The question was at which biaxial strain in the (001) plane the volume per atom of ZrTi5N6 (C2/m) would be 9.925 Å³, with a tolerance of 0.020 Å³. It was answered by runs with PET-OMat-S in UPET. Only the settings -3, -2, -1 and 0 % were open to calculation.

A first calculation at -2 % yielded 9.798 Å³. -1 % was tried next and gave 9.928 Å³. It had been chosen because the value was too low and because stretching a crystal usually gives it more volume. The result at -1 %, 9.928 Å³, met the target of 9.925 Å³, which ended the search after two runs.